# Finding a crystal with a chosen lattice parameter a among crystals of space group Pmm2 that contain bromine

The task is to find, among 10 crystals of space group Pmm2 that contain bromine, one with a lattice parameter a of 3.66 Å (within 0.01 Å). Candidates are calculated one by one using LDA in CP2K.

Already known for all candidates is the mean atomic mass, listed below.

| candidate | mean atomic mass (u) |
|---|---|
| CdGeBr2O2 | 62.8 |
| Cr2BiIBr2 | 99.9 |
| Cr2AsIBr2 | 77.6 |
| VBiAs2Br2 | 94.9 |
| MgCdI2Br2 | 91.7 |
| Cr2SbIBr2 | 85.4 |
| Ti2BrN2Cl | 39.9 |
| Cr4S3Br4O | 53.3 |
| CrGaS2Br2 | 57.6 |
| Cr2PIBr2 | 70.3 |

We can use a trend seen before in crystals of space group Pmm2 that contain bromine: a higher mean atomic mass mostly comes with a larger lattice parameter a. It points to the next candidate.

First up is Cr4S3Br4O, with a lattice parameter a of 3.38 Å.

The last result sits below the target. Next comes Cr2AsIBr2, with its higher mean atomic mass of 77.6 u, and it gives 3.65 Å.

That matches 3.66 Å within the tolerance, so this is our crystal.